Which strain along [010] under uniaxial stress gives NbAlCo (Amm2) the wanted uniaxial stress

Search log for NbAlCo (Amm2): which strain along [010] under uniaxial stress gives a uniaxial stress of -1.36 GPa, with a tolerance of 0.30 GPa? Each point is a PET-OMat-S calculation in UPET. Available settings for the runs: -1, -0.5, +0.5 and +1 %, and no others.

Run 1, at +1 %, comes out at 2.48 GPa. Current result is too high, and more stretching needs more tensile stress. That points to +0.5 %, which comes out at 1.23 GPa.

From the last two runs, a linear estimate gives roughly -0.54 %. The closest setting that can be run is -0.5 %, and it yields -1.38 GPa. Close enough to -1.36 GPa. Done after three runs.

Below is the full list of runs, kept in the order in which they were done.

| strain (%) | uniaxial stress (GPa) |
|---|---|
| 1 | 2.48 |
| 0.5 | 1.23 |
| -0.5 | -1.38 |